**On the choice of biaxial strain in the (110) plane that gives HgTe (zinc blende) a desired volume per atom**

Calculations with r2SCAN-L in VASP are used to determine the biaxial strain in the (110) plane at which HgTe (zinc blende) attains a volume per atom of 35.50 Å³, to within 0.07 Å³. It should be kept in mind that the available settings are restricted to -3, -2, -1 and 0 %, and no calculation can be performed between or beyond them.

At 0 %, the starting point, the result is 36.44 Å³. It is known that stretching a crystal usually gives it more volume. With the current value too high, this fixes the side on which the search must continue, and the run with -2 % returned 35.72 Å³. A straight line through the last two runs reaches the target at about -2.6 %. The nearest available setting is -3 %, which gives 35.37 Å³. Between -3 % and -2 % there is no further setting to try, and neither of them brings the result within the tolerance of the target. The closest approach is that of -3 %, which gives 35.37 Å³. If the result varied linearly between the two, it would reach 35.50 Å³ at about -2.6 %.